Biaxial strain in the (0001) plane needed to reach a target volume per atom in Ga3Pt2 (P-3m1)

At which biaxial strain in the (0001) plane does the volume per atom of Ga3Pt2 (P-3m1) reach 16.64 Å³, within 0.02 Å³? This is answered here by calculations with PET-MAD-S 1.6 in UPET. The data set covers the settings -0.75, 0, +0.75 and +1.5 % and no others.

Run one is made at 0 %. It gives 16.39 Å³. Because stretching a crystal usually gives it more volume, a result that is too low tells us which side to search on. The next run uses +0.75 % and gives 16.50 Å³. From the last two runs, a linear estimate places the target at roughly +1.70 %. The next run is at +1.5 %, the closest available setting, and yields 16.63 Å³. This meets the target within the tolerance, and the search stops after three runs.